## Searching among crystals that contain strontium for a particular Debye temperature

I had 17 crystals that contain strontium and wanted one with a Debye temperature of 470.19 K, give or take 20.00 K. Using SevenNet-l3i5 in SevenNet 0.13.0, I calculated the Debye temperature for one candidate after another.

Before choosing, it helps to look at the mean nearest-neighbour distance of the candidates, which earlier calculations have already supplied. The table below gathers them.

| candidate | structure | mean nearest-neighbour distance (Å) |
|---|---|---|
| BaSrTa2O6 | P4/mmm | 2.2111 |
| SrCaWMoO8 | I-4 | 1.9372 |
| Sr3Nb2SnO9 | P4/mmm | 2.2163 |
| SrCaZr2O6 | Imm2 | 2.1766 |
| BaSr2CdFe2O6 | Cm | 2.1962 |
| Sr4InAuN2 | Amm2 | 2.6871 |
| SrZrAg2Te4 | Cmm2 | 2.8391 |
| Sr2NiCuP2 | P-6m2 | 2.6104 |
| SrEuTi2O6 | Fm-3m | 2.1330 |
| SrS | rock salt | 3.0314 |
| Sr3Hf2NbO9 | P4/mmm | 2.2254 |
| Sr3MgO | Pm-3m | 2.9108 |
| SrTiGaIr | F-43m | 2.8470 |
| SrTi2PbO6 | Pmm2 | 1.9980 |
| BaNa4SrCd2Sb4 | Pm | 3.1305 |
| SrSnF4 | R-3m | 2.5195 |
| SrHf2PbO6 | P4/mmm | 2.2407 |

In earlier results for crystals that contain strontium, a larger mean nearest-neighbour distance is mostly paired with a lower Debye temperature. I used that pattern to decide which candidate to try.

First up is SrS, with a Debye temperature of 296.78 K. Falling short of the target, I turned to a crystal with a smaller mean nearest-neighbour distance, SrSnF4 at 2.5195 Å. It gives 311.46 K. Since the value is too low, I chose SrEuTi2O6, with a mean nearest-neighbour distance of 2.1330 Å, which is smaller. The result is 584.83 K. A linear estimate points to a mean nearest-neighbour distance of roughly 2.2951 Å. Among the remaining crystals, SrHf2PbO6 is closest at 2.2407 Å, and its result is 433.53 K. The linear estimate from the last two results is a mean nearest-neighbour distance of about 2.2146 Å. Sr3Nb2SnO9, with 2.2163 Å, is nearest among those left and gives 492.72 K. That is too high, so next comes a crystal with a larger mean nearest-neighbour distance: Sr3Hf2NbO9, with 2.2254 Å. It gives 475.76 K. With this, the search is over: this crystal is the one I was after.